The task is to find, among 9 crystals of space group Cmmm, a crystal with a formation energy of −1.52 eV/atom give or take 0.06 eV/atom. We work through the candidates one by one, using PBEsol in VASP 6.6.1. The following table gives the known mean atomic mass for every candidate.

| candidate | mean atomic mass (u) |
|---|---|
| Y3HfN4 | 63 |
| TiIr3O8 | 63 |
| ZrHf2VN4 | 69 |
| Zr3NbN4 | 53 |
| Mg7ZnO8 | 23 |
| ZrTiSe4 | 76 |
| SrEu | 120 |
| HfRu2Pb3O9 | 76 |
| LaTaO4 | 64 |

Earlier results show that, for crystals of space group Cmmm, the formation energy is mostly higher where the mean atomic mass is higher. This is the rule we use to pick candidates.

We begin with ZrHf2VN4, which gives −1.75 eV/atom. The value lies below the target, so we turn to HfRu2Pb3O9, whose mean atomic mass of 76 u is higher. It comes out at −1.56 eV/atom. This is the crystal that meets the target, found after two runs.